For ZrO2 (fluorite), I need the pressure that brings the minimum direct gap to 3.782 eV, within 0.006 eV. The runs use PBE in VASP 6.6.1. My choice is limited to 0, 3, 6 and 9 GPa.

The first run, at 0 GPa, gives 3.737 eV.

I started at one end of the available settings and the value was too low. Every remaining setting lies on one side. With 3 GPa the value is 3.781 eV.

That is within the tolerance, so I stop here.